Finding the strain along [001] under uniaxial stress at which TiMnZnO4 (Imma) reaches a given volume per atom

Aim: find the strain along [001] under uniaxial stress at which TiMnZnO4 (Imma) has a volume per atom of 11.35 Å³ (tolerance 0.01 Å³). Method: rigid-ion Morse, run in LAMMPS. Possible settings for the runs: -1.5, -0.75, 0, +0.75 and +1.5 % only.

The first calculation, at 0 %, comes out at 11.30 Å³. +0.75 % next, because the value is too low and stretching a crystal usually gives it more volume. Result: 11.32 Å³. Drawing a straight line through the last two points puts the target near +1.88 %. The closest setting on offer is +1.5 %. Result: 11.35 Å³. This is close enough to 11.35 Å³, so the search ends here, after three runs.